For Co5Ni2Si2Ge2 (P3m1), which strain along [11-20] under uniaxial stress gives a volume per atom of 11.872 Å³, within 0.005 Å³? Each run is a MACE-MPA-0 calculation in MACE. The calculations can be done at -1, 0, +1 and +2 % and at no other setting.

The search begins at 0 %, with a result of 11.838 Å³. Because stretching a crystal usually gives it more volume and the current value is too low, the next setting to try is +2 %. This yields 11.903 Å³. The last two runs define a straight line. It hits the target near +1.0 %. The run at +1 %, the nearest setting, gives 11.869 Å³. The result is close enough to the target 11.872 Å³. No further run is needed.